Among 12 crystals of space group R3m, which one has a maximum zone-centre phonon frequency without LO shift of 349 cm⁻¹, to within 8 cm⁻¹? Candidates are calculated one after the other with Stillinger-Weber in LAMMPS 22 Jul 2025.

For all candidates, the mean atomic mass is available in advance. The values are as follows.

```
candidate   mean atomic mass (u)
Zn7Se5S2                      65
Zn2CdHgTe4                   119
Zn5Te2Se2S                    77
Hg7Se3S4                     126
Cd4HgSe5                     105
ZnCd7Te4S4                    93
Hg5Te2Se3                    150
Zn4CdSe3S2                    67
ZnHg4Se5                     126
Cd7Se3S4                      82
Zn7Se3S4                      59
Cd5Te2SeS2                    96
```

Among crystals of space group R3m, a higher mean atomic mass has mostly been found together with a lower maximum zone-centre phonon frequency without LO shift in earlier results, and the search is directed accordingly.

1. The first candidate is Cd4HgSe5, whose maximum zone-centre phonon frequency without LO shift comes out as 258 cm⁻¹.
2. As the result is too low, a candidate with a lower mean atomic mass is taken next. For Zn5Te2Se2S (77 u), the calculation gives 417 cm⁻¹.
3. A linear estimate from the two most recent results puts the target near a mean atomic mass of 89 u. The nearest remaining candidate is ZnCd7Te4S4 (93 u), which yields 434 cm⁻¹.
4. The outcome for ZnCd7Te4S4 runs against the rule of thumb, as it moves away from the target. The mean atomic mass is therefore not a complete guide, and further candidates are considered. Being above the target, this result points to a crystal with a higher mean atomic mass. Cd5Te2SeS2, whose mean atomic mass is 96 u, gives 355 cm⁻¹.

Cd5Te2SeS2 meets the target with 355 cm⁻¹, after four runs.